# Which of the crystals of three elements has the required band gap

Given 11 crystals of three elements, we look for one whose band gap equals 3.11 eV within 0.20 eV, calculating candidates one by one with LDA in the unnamed code. For all candidates, the mean atomic mass is available beforehand:

```
candidate                  mean atomic mass (u)
GeSb2Te4 (I-4m2)                         118.08
K2PtCl6 (Fm-3m)                           54.00
PbZrO3 (Pm-3m)                            69.28
Na2WO4 (spinel)                           41.97
SrTeO (I4mm)                              77.07
BaZrO3 (cubic perovskite)                 55.31
GaInAs2 (R3m)                             83.60
InGa3N4 (P3m1)                            47.50
ZrSiS (P4/nmm)                            50.46
GaAl3N4 (Pm)                              25.84
ZrSnTe (P4/nmm)                          112.51
```

The choice is guided by a trend seen in earlier results for crystals of three elements: a higher mean atomic mass mostly comes with a smaller band gap.

The first run concerns Na2WO4 and gives 5.11 eV. The value exceeds the target, so the choice moves to a higher mean atomic mass. SrTeO (77.07 u) gives 0.94 eV. Drawing a straight line through the last two points gives a target mean atomic mass of about 58.80 u. The candidate closest to this is BaZrO3, with 55.31 u. It yields 3.20 eV. This is the required crystal. The search took three runs.